The question is which biaxial strain in the (010) plane gives ZnCdHg3Te4Se (Cm) a volume per atom of 33.261 Å³, within 0.040 Å³. Runs at several settings with AM05 in SIESTA answer it. For reference, the available settings are 0, +0.8, +1.6 and +2.4 %, and no others.

At +0.8 %, the first calculation yields 32.957 Å³. The current value is too low. From physics, stretching a crystal usually gives it more volume, so the search steps to +2.4 %. This gives 33.558 Å³. A straight line through the last two runs reaches the target at about +1.61 %. The nearest available setting is +1.6 %, which gives 33.265 Å³. With 33.265 Å³ at +1.6 %, the target is met.